### Finding the biaxial strain in the (001) plane at which VCoSi (half-Heusler) reaches a target density

To locate the biaxial strain in the (001) plane at which VCoSi (half-Heusler) attains a density of 5.95 g/cm³ within 0.02 g/cm³, we performed LDA calculations in GPAW at several settings. Runs are available at 0, +1, +2 and +3 % and at no other setting.

A first calculation at +2 % gives a value of 5.92 g/cm³. As the current result is too low and stretching a crystal usually lowers its density, the search continues on the side this indicates, with 0 %. That run gives 6.07 g/cm³. With the target between the outcomes at 0 % and +2 %, the search moves to +1 %, a setting between the two, where the result is 6.00 g/cm³. No available setting meets the tolerance. The target of 5.95 g/cm³ lies between the results for the neighbouring settings +1 % and +2 %, but neither comes close enough. The closer of the two is +2 %, with 5.92 g/cm³, and a straight line between the two results reaches the target at about +1.6 %.

All calculations made in the course of this search appear in the table below, in the order in which they were run.

```
strain (%)  density (g/cm³)
2                      5.92
0                      6.07
1                      6.00
```